Among 9 crystals of space group R32, the aim was a mean nearest-neighbour distance of 2.6608 Å to within 0.0400 Å. Each candidate was calculated in turn with PBE in VASP 6.6.1.

For guidance, the mean atomic mass was already available for every candidate, as listed.

```
candidate   mean atomic mass (u)
AlInS3                      47.6
TiO2                        26.6
LaNi2BO6                    36.3
Sr3CaSi8                    44.0
PbTiO3                      60.6
RbBe2BO3F2                  22.3
TaRu11                     107.7
Ag5Bi                      124.7
LaSc2AlO6                   35.2
```

Earlier results for crystals of space group R32 showed that those with a higher mean atomic mass mostly had a larger mean nearest-neighbour distance, and this guided the choice.

The mean nearest-neighbour distance of TiO2, the first candidate, was 1.8245 Å. To bring the value up, we picked TaRu11, with a higher mean atomic mass of 107.7 u, and obtained 2.6498 Å. That matched the target of 2.6608 Å, so the search stopped after two runs.